This search aims to identify, among 8 crystals that contain strontium, one whose elastic constant C33 equals 100.30 GPa within 10.00 GPa. The elastic constant C33 of each candidate is computed individually with rev-vdW-DF2 in CP2K 2026.2. The following table gives, for each candidate, the volume per atom taken from earlier calculations.

| candidate | structure | volume per atom (Å³) |
|---|---|---|
| SrZrN2 | R-3m | 14.726 |
| SrP2C | R-3m | 30.545 |
| SrAl2Te4 | I422 | 33.364 |
| Sr2ZnP2 | I4/mmm | 29.558 |
| SrHfN2 | R-3m | 14.282 |
| Sr2Bi2Se5 | P-3m1 | 30.354 |
| CsSr4 | R-3m | 60.217 |
| SrAs2C | R-3m | 34.051 |

For crystals that contain strontium, the elastic constant C33 is mostly lower where the volume per atom is larger, according to earlier results. This relation informs the selection.

The first candidate is SrAs2C, with a calculated elastic constant C33 of 48.03 GPa. Since the value falls short of the target, the next candidate should have a smaller volume per atom. The calculation for Sr2ZnP2, whose volume per atom is 29.558 Å³, gives 94.24 GPa. The result matches the target of 100.30 GPa within the tolerance, so this crystal is the one sought, found after two runs.